**Search over biaxial strain in the (0001) plane for a target density in ZrHf2Se6 (P-3m1)**

Calculations with PET-OMat-S+D3(BJ) in UPET 0.3.1 were used to establish at which biaxial strain in the (0001) plane the density of ZrHf2Se6 (P-3m1) comes to 7.3 g/cm³, with a tolerance of 0.1 g/cm³. No settings other than -2.4, -1.2, 0, +1.2 and +2.4 % are accessible in the calculations.

At 0 %, the first calculation yielded 7.0 g/cm³. Because stretching a crystal usually lowers its density, a result that is too low indicates on which side the next setting lies. -1.2 % was therefore run, giving 7.1 g/cm³. Joining the last two results by a straight line puts the target at roughly -3.6 %. At -2.4 %, the nearest available setting, the result was 7.3 g/cm³. With this result inside the tolerance, the search was concluded after three runs.